The target is a film height of 2.79 Å for CaCl2 (single layer), with a tolerance of 0.01 Å, and the setting to be varied is the strain along the line at right angles to a shortest lattice vector under uniaxial stress. The calculations are done with SevenNet-l3i5 in SevenNet. Only the settings -3, -1.5, 0, +1.5 and +3 % are available for the runs.

Starting at 0 %, the calculation returns 2.82 Å. The value lies above the target. Since one run alone does not indicate the direction to take, a second calculation is done at +1.5 %, which gives 2.79 Å. The value now agrees with the target of 2.79 Å within the tolerance, and the search is complete after two runs.